Target: a volume per atom of 13.797 Å³, within 1.000 Å³, among 10 crystals that contain rubidium. Candidates are computed one by one using PBE in the unnamed code. Known values of the mean atomic mass for the candidates:

```
candidate   structure  mean atomic mass (u)
RbBe2BO3F2        R32                  22.3
Cs2RbCl3       I4/mmm                  76.3
Cs2RbPb3I9      P-3m1                 141.0
RbNiCl3      P6_3/mmc                  50.1
Rb2SnBr5Cl       I4mm                  80.5
Rb2SnPbI6      P4/mmm                 125.8
RbF         rock salt                  52.2
CsRbNi2Cl6      P-6m2                  54.8
Rb4CrPtF12       R-3m                  45.4
CsRbFe4As4       Cmmm                  74.1
```

The choice is guided by earlier results for crystals that contain rubidium: where the mean atomic mass is higher, the volume per atom is mostly larger. The search begins with Rb2SnBr5Cl, at 36.221 Å³. Above the target, hence RbBe2BO3F2 next, whose mean atomic mass of 22.3 u is lower. Result: 13.200 Å³. At 13.200 Å³, RbBe2BO3F2 satisfies the target of 13.797 Å³ after two runs.